The goal is a minimum optical phonon frequency of 110.78 cm⁻¹, within 2.00 cm⁻¹, for Rb2S (antifluorite). The setting to adjust is the pressure, and each run uses LDA in VASP. Runs can only be set up at the following settings: 0, 2, 4, 6 and 8 GPa.

The search begins at 0 GPa, which gives 86.09 cm⁻¹. Since the starting setting was an extreme one and its result came out too low, the search can only move in one direction. Trying 2 GPa gives 96.46 cm⁻¹. A straight line through the last two runs reaches the target at about 4.8 GPa. The nearest available setting is 4 GPa, which gives 104.75 cm⁻¹. Next, a linear estimate from the last two runs gives about 5.5 GPa, so the run is made at 6 GPa. It gives 111.94 cm⁻¹. Since this is within the tolerance, no further runs are needed. In total the search took four runs.